The task is to find, among 14 films that contain phosphorus, a crystal whose electron affinity is 3.8 eV. A deviation of 0.1 eV is allowed. The calculations use PBEsol in GPAW, one crystal after another.

We already know the band gap of every candidate from earlier calculations. The values are as follows.

| candidate | crystal structure | film | band gap (eV) |
|---|---|---|---|
| GaIn2P3(010) | Imm2 | 12.1 Å | 1.191 |
| Mg3P2(11-20) | P-3m1 | 8.3 Å | 0.911 |
| Al5AsP4(100) | Imm2 | 7.8 Å | 1.285 |
| Ga3Sb2P(11-20) | P3m1 | 6.3 Å | 0.151 |
| In4AsPN2(100) | – | 8 Å, As at the surface | 0.898 |
| LiZnP(110) | – | 8 Å, Li at the surface | 1.276 |
| AlGeP(11-20) | P3m1 | 7.8 Å | 0.521 |
| B2PN(11-20) | R3m | 5.8 Å | 1.085 |
| In2AsP(11-20) | R3m | 6.3 Å | 0.417 |
| Na3PS4(001) | I-43m | 10.4 Å | 2.471 |
| Al3Sb2P(100) | Imm2 | 4.2 Å | 1.585 |
| BP(10-10) | wurtzite | 16.5 Å | 0.351 |
| AlB3As2P2(010) | Cm | 3.4 Å | 1.317 |
| Al5InP6(010) | Cm | 11.7 Å | 1.145 |

What do earlier results tell us? For films that contain phosphorus, the electron affinity is mostly smaller when the band gap is larger. We pick candidates with this in mind.

The search begins with B2PN(11-20), which gives 4.3 eV. The result lies above the target. So we turn to Al3Sb2P(100), which has a larger band gap of 1.585 eV. Its value is 3.8 eV. This is the crystal sought. We found it after two runs.